### Biaxial strain in the (001) plane required for a target band gap in CuSiO3 (Pmma)

At which biaxial strain in the (001) plane does the band gap of CuSiO3 (Pmma) reach 3.722 eV, within 0.004 eV? Calculations with HSE06+D3(BJ) in VASP 6.6.1 answer this. All calculations use crystal structures relaxed previously with r2SCAN+D3(BJ). The available settings are limited to -2.4, -1.6, -0.8 and 0 %.

Starting at 0 % gives a value of 3.804 eV.

With the extreme setting, the first result was too high. The search therefore continued on the one remaining side with -0.8 %, which gave 3.787 eV.

Still short of the target after a step in the right direction, the search moves on to -1.6 %: 3.760 eV.

By a straight line through the two latest values, the target lies at about -2.73 %. At -2.4 %, the nearest setting, the result is 3.722 eV.

This lies within the tolerance of the target, so the search ends.